Here it is shown how one of 9 crystals that contain carbon can be found with a maximum zone-centre phonon frequency without LO shift within 80 cm⁻¹ of 2138 cm⁻¹. Each calculation is made with HSE06+D3 in VASP and covers a single candidate. From earlier calculations, the volume per atom is already available for every candidate. These values are shown below.

| candidate | structure | volume per atom (Å³) |
|---|---|---|
| C11F7 | C2/m | 12.65 |
| CuCN | P6mm | 18.00 |
| AuCN | P6mm | 18.45 |
| H4CSN2 | Pnma | 10.89 |
| H2SeC4N | P2_1/c | 12.89 |
| SeC | Pnma | 32.93 |
| CO2 | Pnma | 15.29 |
| CO2 | P4_2/mnm | 15.16 |
| Te2C | Pa-3 | 39.70 |

The choice of candidates can be guided by earlier results for crystals that contain carbon. In those, the maximum zone-centre phonon frequency without LO shift was mostly lower when the volume per atom was larger.

1. The calculation is first made for CO2 (Pnma), giving 2479 cm⁻¹.
2. A larger volume per atom should bring the value down, so AuCN is chosen, with 18.45 Å³. Its result is 2362 cm⁻¹.
3. The value is too high. The next candidate is therefore SeC, whose volume per atom of 32.93 Å³ is larger, and 1102 cm⁻¹ is found for it.

The search ends without a match. From the results obtained so far and the rule used to guide the search, the wanted crystal is expected to have a volume per atom between 18.45 Å³ and 32.93 Å³, but none of the untried candidates falls in that range. The closest result, 2362 cm⁻¹, was obtained for AuCN.